Calculations with HSE06 in the unnamed plane-wave code are used to find the share of Ti replaced by Pd at which TiO2 (I4_1/amd) has a lattice parameter a of 3.8164 Å, within 0.0030 Å. The workflow accepts 0, 5.56, 10 and 25 % as settings and no others.

At 5.56 %, the first run yields 3.7718 Å. Too low, but a single run cannot show which way to move. The second run, at 25 %, yields 3.8161 Å. With this result inside the tolerance, the workflow finishes after two runs.